Finding a crystal with a target minimum direct gap among crystals that contain gallium

We search 13 crystals that contain gallium for a minimum direct gap of 1.400 eV, within 0.080 eV, and calculate the minimum direct gap for one candidate at a time with PBE in SIESTA. We first relax all structures with PBEsol and then carry out the calculations on them. Before the search, we collect the known mean atomic mass of every candidate in a table.

| candidate | structure | mean atomic mass (u) |
|---|---|---|
| Al2Ga4As3P3 | Pm | 54.21 |
| Mg3ScGaO6 | R3m | 25.78 |
| ScGa2InO6 | Cm | 39.52 |
| ZnGa4CdO8 | F-43m | 41.76 |
| MgAl3GaCdO8 | R3m | 29.67 |
| YScGa2N4 | R-3m | 41.17 |
| ScGaN2 | P3m1 | 35.67 |
| YGa2In3N6 | P3m1 | 54.74 |
| Sc2AlGaO6 | Cm | 28.26 |
| AlGa3In2N6 | P31m | 45.82 |
| YAl4Ga3N8 | Pm | 32.38 |
| Ga6SbAsP4 | Cm | 61.58 |
| Sc6GaN7 | C2/m | 31.25 |

To choose the next candidate, I rely on earlier results for crystals that contain gallium: those with a higher mean atomic mass mostly have a smaller minimum direct gap.

1. For the first candidate, ScGa2InO6, we obtain 2.349 eV.
2. Because the result is too high, we move to a higher mean atomic mass and choose YGa2In3N6 (54.74 u). Its result is 0.867 eV.
3. The last two results suggest, by a straight line, a mean atomic mass of about 49.27 u for the target. Among the candidates left, AlGa3In2N6 (45.82 u) is nearest, and its result is 1.370 eV.

The search stops here, after three runs, because this crystal meets the target closely enough.